At what pressure does the minimum direct gap of LuYAl2O6 (P-3m1) come to 4.24 eV, within 0.02 eV? Calculations with PBEsol in FLEUR will settle this. The calculations are limited to a fixed set of settings, namely 0, 5, 10 and 20 GPa, and no values in between are available.

Starting at 0 GPa, we find 3.88 eV. The first run used a setting at one end of the available range, and its value came out too low. Only settings on one side remain, so the next run uses 5 GPa. It gives 4.01 eV. Treating the last two runs as lying on a straight line, the target falls at about 13.8 GPa. At 10 GPa, the nearest available setting, we find 4.10 eV. From a linear estimate based on the last two runs, the target should lie near 17.8 GPa. The run at 20 GPa, as close as the settings allow, gives 4.23 eV. This result is within the tolerance, so the search is finished.